### Protocol: selecting one of the crystals of space group Pnma by its band gap

Using VASP with HSE06, I determine which of 10 crystals of space group Pnma has a band gap of 2.814 eV, to within 0.100 eV, by calculating one candidate after another.

The table below lists the volume per atom of each candidate, taken from earlier calculations.

```
candidate	volume per atom (Å³)
CuSbS2	21.0
CsPbBr3	39.5
TiPtSi	14.6
AgSbS2	24.0
TiPdSi	14.5
LaLuS3	24.4
CsPbI3	47.5
LaLuSe3	27.6
LaLuO3	14.7
TlPbBr3	35.0
```

Among crystals of space group Pnma, a larger volume per atom has mostly gone with a larger band gap in earlier results. I let this guide my choice.

My first calculation is for TiPdSi. It gives 0.000 eV. Since the result falls short of the target, I choose TlPbBr3, with a larger volume per atom of 35.0 Å³. It yields 3.408 eV. From a straight line through the previous two points, I expect the target at a volume per atom of roughly 31.4 Å³. I calculate LaLuSe3 (27.6 Å³), the nearest one left, and obtain 2.766 eV. With this crystal the target is met, and I end the search after three runs.